### Determination of the biaxial strain in the (010) plane that yields a prescribed band gap in Ga2O3 (C2/m)

Calculations with vdW-DF-cx in SIESTA are used to find the biaxial strain in the (010) plane for which Ga2O3 (C2/m) attains a band gap of 1.58 eV, to within 0.03 eV. The settings considered here are restricted to -1.5, 0, +1.5 and +3 %.

The first run, at 0 %, yields 1.96 eV. Since the value is too high and the direction of change is not yet known, a second calculation is carried out at +1.5 %, yielding 1.78 eV. A straight line through the last two runs reaches the target at about +3.2 %. The nearest available setting, +3 %, gives 1.58 eV. This lies within the tolerance, and the search was concluded after three runs.